**Which strain along [001] under uniaxial stress gives LiF (rock salt) the wanted transverse strain**

This search looks for the strain along [001] under uniaxial stress at which the transverse strain of LiF (rock salt) comes to 0.29 %, within 0.03 %, using PBE in VASP 6.6.1. For this question, the workflow performs runs at -1, -0.5, +0.5 and +1 % and at no intermediate setting.

The search begins at -0.5 %, with a result of 0.15 %. Because a crystal that is stretched in one direction usually shrinks across it, a result that is too low points to -1 % as the next setting. That run gives 0.30 %. That is within the tolerance, which ends the search after two runs.